At which biaxial strain in the (001) plane does the in-plane stress of Al5SbAs4 (I-4m2) reach −0.529 GPa, within 0.100 GPa? Calculations with PET-MAD-S 1.6 in UPET answer this. Calculations are available only at -1, -0.5, +0.5 and +1 %.

The first result, at +1 %, is 0.949 GPa. −0.5 % comes next and gives −0.491 GPa. It was chosen because the value so far is too high and more stretching needs more tensile stress. The result is within the tolerance, and no further run is needed.